Search over 13 crystals of three elements for a minimum direct gap of 4.26 eV within 0.10 eV. Method: PBE+U in SIESTA, one candidate per run. All structures had been relaxed with PBE first.

Each candidate's mean atomic mass is known beforehand and given below.

```
candidate	structure	mean atomic mass (u)
MnGeO3	R-3	35
ZrHf2O6	Immm	60
ZrSiO4	Fmmm	31
SiGeO4	Fmmm	27
TiSiO4	C2	23
Zr3TiO8	Amm2	37
YFeO3	R-3c	39
MnCO3	R-3c	23
GeSnO4	Pmn2_1	43
TiGe2O6	C2	32
CaTiO3	cubic perovskite	27
ZrSi2O6	C222	27
V2Cu2O7	C2/m	31
```

Earlier results for crystals of three elements show that those with a higher mean atomic mass mostly have a smaller minimum direct gap. This guides the choice.

ZrSi2O6 comes first and yields 5.23 eV. To come down, the search turns to a higher mean atomic mass: MnGeO3 (mean atomic mass 35 u) yields 2.02 eV. Too low. Next is ZrSiO4, whose mean atomic mass is lower (31 u). Result: 4.26 eV. The result meets 4.26 eV within the tolerance, and this crystal is the one looked for.